# Finding the share of Ge replaced by Hf at which Si3Ge3N8 (Pm) reaches a set volume per atom

I want the share of Ge replaced by Hf at which Si3Ge3N8 (Pm) has a volume per atom of 13.30 Å³, to within 0.09 Å³. The runs are PBEsol calculations in VASP. Runs are possible at 0, 33.3, 66.7 and 100 % only, so I have to work with those points.

Starting point: 66.7 %, giving 12.58 Å³. Too low. With a single run I cannot tell the direction, so I make a second run at 0 %, which gives 11.39 Å³.

Wrong direction. Next run at 100 %, on the other side: 13.29 Å³. This is close enough to 13.30 Å³, and the search ends.

Table of all runs so far, in the order made:

| share replaced (%) | volume per atom (Å³) |
|---|---|
| 66.7 | 12.58 |
| 0 | 11.39 |
| 100 | 13.29 |